### Locating a prescribed formation energy within a set of crystals that contain nickel

Among 9 crystals that contain nickel, the aim is to find one with a formation energy of -0.134 eV/atom, within 0.020 eV/atom. The formation energy is calculated with PBEsol in CP2K 2026.2, one candidate at a time.

The table below lists the candidates together with their mean atomic mass, which is already known.

```
candidate   structure  mean atomic mass (u)
ZrNi2PtSi4         Pm                 64.50
NiCu4Sn            C2                 71.93
Ni4SiSn3           Pm                 77.37
Ni3Sn4           C2/m                 92.99
Ti2NiMoSi4         Pm                 45.34
Al3Ni4Pt        Im-3m                 63.85
NiWSi2         P4/mmm                 74.68
LaMg2Ni9         R-3m                 59.65
FeNiB2           Amm2                 34.04
```

The choice among candidates rests on a trend seen earlier for crystals that contain nickel. There, a higher formation energy mostly accompanies a higher mean atomic mass.

For the first candidate, Ni4SiSn3, the formation energy is -0.163 eV/atom. This result is too low. A crystal with a higher mean atomic mass is taken next. This is Ni3Sn4, with a mean atomic mass of 92.99 u, and it gives -0.130 eV/atom. This crystal is therefore the one sought, and the search ends.